Among 11 crystals that contain gold, a crystal with a maximum atomic spin moment of 1.92 μB ± 0.20 μB is sought. Candidates are calculated one after another using VASP at the PBE+U level.

For each candidate, the volume per atom has been obtained in earlier calculations. These values are listed here.

| candidate | structure | volume per atom (Å³) |
|---|---|---|
| MnAu2F6 | P4_2/mnm | 15.4 |
| Gd2AuSi3 | Fmmm | 20.4 |
| Na4CrAuO5 | Cmcm | 13.7 |
| GdAuAs | Pnma | 21.7 |
| Ba2VAuO6 | I4/mmm | 13.9 |
| Ni2AgAuF6 | Cmcm | 12.7 |
| CaGd2Au7Si4 | Pnnm | 19.4 |
| GdAl7Au3 | R-3c | 18.3 |
| GdZnAlAu2 | Cmme | 20.2 |
| Gd3Ga8Au3 | Immm | 19.5 |
| Eu10Au3Ru | P6_3/mmc | 33.2 |

Among crystals that contain gold, a larger volume per atom has mostly been found together with a larger maximum atomic spin moment in earlier results, and the search is guided accordingly.

Starting with GdAl7Au3, a value of 6.92 μB was obtained.

As the last result is too high, Ni2AgAuF6, with a smaller volume per atom (12.7 Å³), was calculated next and gave 1.83 μB.

The value falls within the tolerance, so the search was stopped at this crystal.